## Ionisation energy of films with (010) faces and selection of a candidate

For 9 films with (010) faces, the task is to find one whose ionisation energy equals 4.386 eV within 0.100 eV, by calculating the ionisation energy of single candidates in Quantum ESPRESSO 7.5 with PBEsol. The following values of band gap were taken from earlier calculations on the candidates.

```
candidate       crystal structure              film  band gap (eV)
Al2GaAs2P(010)               Imm2            17.8 Å           0.89
LaYSc2O6(010)                  Cm             3.5 Å           2.92
InBr(010)                    Cmcm            12.1 Å           1.06
ZrTiO4(010)                    Pc             9.9 Å           3.61
Si2Ge(010)                   Imma  17.5 Å, H-capped           0.62
AlB3PN3(010)                   Cm             5.6 Å           1.64
AgBiO2(010)                  C2/m             5.3 Å           1.31
TaInO4(010)                  P2/c             5.8 Å           2.86
Ga2InP3(010)                 Imm2            17.7 Å           0.78
```

For films with (010) faces, earlier results indicate that the ionisation energy is mostly higher where the band gap is larger. The candidates are chosen on this basis.

The search begins with TaInO4(010), giving 7.187 eV. Since the value was above the target, Si2Ge(010) was tried next, with a smaller band gap of 0.62 eV. The result was 4.393 eV. The value falls within the tolerance, so the search was stopped at this crystal.